Finding a crystal with a given mean nearest-neighbour distance among crystals of space group R3 that contain oxygen

Among 13 crystals of space group R3 that contain oxygen, one with a mean nearest-neighbour distance of 2.0570 Å to within 0.0100 Å was sought. Candidates were calculated one at a time with SevenNet-0 in SevenNet 0.13.0.

For each candidate, the known mean atomic mass is given in the following table.

| candidate | mean atomic mass (u) |
|---|---|
| GaFeSb2O6 | 46.5 |
| AlGa3O6 | 33.2 |
| CsKGeH6O6 | 23.1 |
| LiHf2InO6 | 57.5 |
| Li2TaPO6 | 32.2 |
| MgTi2GeO6 | 28.9 |
| GaHgSn2O6 | 60.4 |
| Ti2MnCdO6 | 35.9 |
| In2GeSnO6 | 51.7 |
| BaScNbPbO6 | 57.8 |
| YGa3O6 | 39.4 |
| Sc3AlO6 | 25.8 |
| LiTi2InO6 | 31.3 |

The choice of candidates was guided by earlier results for crystals of space group R3 that contain oxygen, in which those with a higher mean atomic mass mostly show a larger mean nearest-neighbour distance. The search opens with BaScNbPbO6, whose mean nearest-neighbour distance comes out at 2.1652 Å. As the value is above the target, In2GeSnO6 is chosen next for its lower mean atomic mass of 51.7 u, and it gives 2.0361 Å. Since the value is below the target, the next choice is LiHf2InO6, whose mean atomic mass is higher at 57.5 u. The result is 2.0602 Å. Hence this crystal is the one being looked for, and no further candidates need to be examined.